For Na2PtO2 (Immm), I searched for the biaxial strain in the (001) plane that gives a strain normal to the plane of 1.27 %, within 0.20 %. The runs used PBE in VASP. At the moment the only settings I can compute are -2.4, -1.2, +1.2 and +2.4 %.

At +1.2 %, the first result is -0.81 %. Right now the value is too low. Since a crystal that is stretched in a plane usually gets thinner across it, I moved to -2.4 %. The value there is 1.91 %. A straight line through the last two runs reaches the target at about -1.6 %. The nearest available setting is -1.2 %, which gives 0.91 %. Between the neighbouring settings -2.4 % and -1.2 %, the result passes through 1.27 %. Neither of them lands within the tolerance, though. -1.2 % comes closest, with 0.91 %. If the result changed linearly between them, the target would sit at roughly -1.6 %.

Here are all the runs, in the order I made them.

```
strain (%)	normal strain (%)
1.2	-0.81
-2.4	1.91
-1.2	0.91
```